The question is at which strain along [001] under uniaxial stress the band gap of BP (zinc blende) reaches 1.85 eV, within 0.02 eV. I answer it with GFN1-xTB calculations in tblite 0.8.0. I can run the calculation at -2.4, -1.6, -0.8 and 0 % and at no other setting.

The first run, at 0 %, gives 2.08 eV.

The first run was at the end of the setting range, and its value was too high. With only one direction left, I moved to −1.6 %, which gave 1.85 eV. This value is acceptable, and I stopped the search.